Goal: among 12 crystals of space group Imm2, a crystal with a density of 5.050 g/cm³ (within 0.200 g/cm³). Each candidate was run singly with MACE-MPA-0 in MACE 0.3.16.

Before the runs, the mean atomic mass of all candidates was available, as follows.

| candidate | mean atomic mass (u) |
|---|---|
| NaLaHf2O6 | 61.49 |
| AlB2N3 | 15.10 |
| AlGa3InSb5 | 95.98 |
| Cr3MoN2 | 46.66 |
| Mg2Cd3O5 | 46.58 |
| ZrNb2Ru2N5 | 54.92 |
| TiTa2NbO8 | 52.56 |
| SiGe5 | 65.21 |
| Cd2SiH2O5 | 33.49 |
| Si4SnC5 | 29.11 |
| Hf2Ti2AlN5 | 54.97 |
| Al5P3N2 | 25.58 |

For crystals of space group Imm2, earlier results showed mean atomic mass and density rising together: where the mean atomic mass was higher, the density was mostly higher as well. The candidates were chosen accordingly.

1. First candidate: Hf2Ti2AlN5. Its density came out as 8.784 g/cm³.
2. The last result was above the target. Next was AlB2N3, chosen for its lower mean atomic mass of 15.10 u, and it gave 3.432 g/cm³.
3. A straight line through the last two results put the target at a mean atomic mass of about 27.15 u. Of those left, Al5P3N2 came nearest (25.58 u) and gave 2.682 g/cm³.
4. The result for Al5P3N2 moved away from the target, against the rule of thumb, so the mean atomic mass was not all that counted. The search went on. Result too low. Moved to a higher mean atomic mass with TiTa2NbO8 (52.56 u): 7.396 g/cm³.
5. A linear estimate gave a mean atomic mass of about 39.13 u for the target. Among the remaining crystals, Cd2SiH2O5 (33.49 u) came nearest. It gave 3.815 g/cm³.
6. The last two results, joined by a straight line, placed the target near a mean atomic mass of 40.07 u. The nearest candidate left, Mg2Cd3O5 at 46.58 u, was run next and gave 5.183 g/cm³.

Its result lay within the tolerance, so this was the crystal looked for. The search ended after six runs.